Finding the pressure that gives Cd3Ge3B2C2 (P-6m2) a chosen lattice parameter c

For Cd3Ge3B2C2 (P-6m2), we search for the pressure that brings the lattice parameter c to 13.515 Å, accepting any result within 0.020 Å. All runs use r2SCAN in VASP 6.6.1. Runs are available at 0, 1.5, 3, 4.5 and 6 GPa and at no other settings.

Starting at 0 GPa, we get a result of 13.908 Å. The value obtained so far is too high. Since pressure usually shortens the lattice parameters, the next run uses 1.5 GPa, which gives 13.791 Å. Drawing a straight line through the last two points puts the target near 5.0 GPa. We run the closest available setting, 4.5 GPa, and obtain 13.602 Å. From the last two results, a linear estimate places the target at roughly 5.9 GPa. The run at 6 GPa, the nearest available setting, yields 13.518 Å. That is within the tolerance, and the search stops here, after four runs in total.